# Which of the films with (11-20) faces has the surface energy we want

I looked for a crystal with a surface energy of 0.8 J/m², within 0.1 J/m², among 10 films with (11-20) faces, working through them one at a time with MACE-MPA-0+D3(BJ) in MACE 0.3.16. Each candidate's mean nearest-neighbour distance was already available from earlier calculations, and the table below lists them.

```
candidate         crystal structure    film  mean nearest-neighbour distance (Å)
ScInO3(11-20)                  P3m1  10.1 Å                                2.073
Gd2SeO2(11-20)                P-3m1   7.7 Å                                2.352
NaBiS2(11-20)                  R-3m   6.0 Å                                2.787
ZnCdO2(11-20)                   R3m   3.4 Å                                1.929
LiTaO3(11-20)                   R3c  10.3 Å                                1.902
Rb2LiFeF6(11-20)              P-3m1  12.1 Å                                2.125
ZnSe(11-20)                     R3m  10.0 Å                                2.418
CdHgSeS(11-20)                 P3m1   6.5 Å                                2.556
K2BrCl(11-20)                  R-3m   4.5 Å                                3.040
MgCdSe2(11-20)                  R3m   6.4 Å                                2.552
```

The choice was guided by earlier results for films with (11-20) faces, where those with a larger mean nearest-neighbour distance mostly have a lower surface energy. The first candidate was ScInO3(11-20), with a surface energy of 1.7 J/m². This was too high, which called for a larger mean nearest-neighbour distance. I chose NaBiS2(11-20) at 2.787 Å, and the result was 0.8 J/m². That matches 0.8 J/m², so this crystal is the one the search was after.